Which of 10 crystals of space group P2/m has a maximum zone-centre phonon frequency without LO shift of 166.44 cm⁻¹, to within 9.00 cm⁻¹? I answer it with LDA in the unnamed code, one candidate after another. The volume per atom of each candidate is known from earlier calculations and appears in the table below.

<table>
<tr><th>candidate</th><th>volume per atom (Å³)</th></tr>
<tr><td>CoPdTe4</td><td>22.26</td></tr>
<tr><td>FeRuS4</td><td>13.77</td></tr>
<tr><td>GePb3</td><td>26.94</td></tr>
<tr><td>Al5Ag</td><td>15.85</td></tr>
<tr><td>FeRuSe4</td><td>16.60</td></tr>
<tr><td>FeRuTe4</td><td>21.04</td></tr>
<tr><td>NbPtSe2S2</td><td>19.91</td></tr>
<tr><td>MnRhP4</td><td>13.22</td></tr>
<tr><td>CoNi2RuSi8</td><td>13.00</td></tr>
<tr><td>LiAg2</td><td>15.00</td></tr>
</table>

Among crystals of space group P2/m, a larger volume per atom mostly goes with a lower maximum zone-centre phonon frequency without LO shift, according to earlier results. That guides which candidate I try. The first candidate is CoNi2RuSi8, with a maximum zone-centre phonon frequency without LO shift of 420.64 cm⁻¹. That is too high, so I take a crystal with a larger volume per atom next: CoPdTe4, whose volume per atom is 22.26 Å³. It gives 251.49 cm⁻¹. From the last two results, a straight line gives about 26.92 Å³ for the volume per atom. I take GePb3 (26.94 Å³), the nearest candidate left, and get 162.17 cm⁻¹. This meets the target 166.44 cm⁻¹ within the tolerance, and the search ends with this crystal.